We want the density of CdCN2 (R-3m) to be 4.903 g/cm³, within 0.007 g/cm³, and vary the biaxial strain in the (0001) plane to get there. The calculations use r2SCAN+D3(BJ)-ATM in the unnamed plane-wave code. The calculations are limited to -1, -0.5, 0, +0.5 and +1 %, and no other settings are possible.

Starting at 0 %, the value comes out as 4.832 g/cm³. Current value: too low. Because stretching a crystal usually lowers its density, the search moves toward −0.5 %. Result: 4.865 g/cm³.

Drawing a straight line through the last two points puts the target near −1.08 %. We run at −1 %, the closest setting, and get 4.900 g/cm³. Since this lies within the tolerance, the setting is accepted and the search ends.